We sought the strain along [001] under uniaxial stress at which the volume per atom of FeNi (P4/mmm) reaches 11.400 Å³ to within 0.005 Å³, using PBE calculations in GPAW 26.7.0. Runs are available at -1.6, -0.8, 0, +0.8 and +1.6 % and at no other settings.

At 0 %, the initial run gave a value of 11.372 Å³. The next setting, +0.8 %, was selected on physical grounds: the value so far was too low, and stretching a crystal usually gives it more volume. This run gave 11.398 Å³. The result is within the tolerance, and no further runs were needed. In total the search took two runs.